Finding the share of Zr replaced by Ta at which ZrC (rock salt) reaches a target shear modulus

Question: at which share of Zr replaced by Ta does the shear modulus of ZrC (rock salt) reach 192.39 GPa, within 3.00 GPa? Calculations with PBEsol in the unnamed plane-wave code answer it. Runs are possible only at 0, 25, 50 and 75 %.

Starting at 75 %, the calculation returns 226.92 GPa. The first run sits at an end of the available range, and its value is too high. This leaves settings on one side only. The next run uses 50 % and gives 208.73 GPa. By a straight line through the two latest runs, the target falls at about 28 %. The closest setting, 25 %, yields 191.24 GPa. This lies within the tolerance, so the search ends after three runs.